A minimum direct gap of 3.57 eV, within 0.20 eV, is wanted from one of 12 crystals of four elements. Calculations with mBJ in VASP test the candidates one after another. Before these calculations, each structure was relaxed with PBE. The candidates and their known mean atomic mass are as follows.

```
candidate	structure	mean atomic mass (u)
CdSnSeS	Pmm2	85.54
KLiNb2O6	R3	32.78
Cs3KAg2Bi2	Pm	133.94
Mg2Zn3SeS4	R3m	45.20
Al5Sb2As2P	Cm	55.92
ScTaGe2O6	Fm-3m	46.72
TaNbAg2O6	R3	58.56
Li2NbAsO6	R3	27.77
MgZrB2O6	R-3	23.31
ZrTiMn2O6	R3	34.50
HfTiPb2O6	Amm2	73.68
Mg2ZrGeO6	R3	30.85
```

A guide for crystals of four elements: when the mean atomic mass is higher, the minimum direct gap is mostly smaller. Earlier results show this.

First comes MgZrB2O6, with a result of 5.33 eV.

We need to come down, so we choose TaNbAg2O6, whose mean atomic mass is higher, at 58.56 u. This gives 2.14 eV.

The last two results, joined by a straight line, point to a mean atomic mass of about 42.76 u. Nearest among the remaining crystals is Mg2Zn3SeS4, with 45.20 u. Its result is 3.31 eV.

The result falls short of the target, so a lower mean atomic mass is needed. KLiNb2O6 has 32.78 u and gives 3.42 eV.

So this crystal is the one. The search took four runs.